Finding the share of K replaced by Cs at which K2PO3F (Pnma) reaches a given volume per atom

Consider K2PO3F (Pnma). Calculations with PBEsol in VASP are used to find the share of K replaced by Cs at which its volume per atom equals 20.5 Å³, to within 0.2 Å³. Only the settings 0, 25, 50, 75 and 100 % are open to calculation, so the search proceeds over this list alone.

A first calculation at 50 % yields 18.1 Å³. We are below the target and do not yet know the direction to move in, so we calculate at 0 % as well and get 16.2 Å³.

The last step went the wrong way, so we try 100 %, on the other side. This gives 20.5 Å³. Since this is close enough to the target of 20.5 Å³, no further runs are needed.

The runs discussed so far are gathered here, listed in the order in which they were performed.

\begin{tabular}{lr}
\hline
share replaced (\%) & volume per atom (Å³) \\
\hline
50 & 18.1 \\
0 & 16.2 \\
100 & 20.5 \\
\hline
\end{tabular}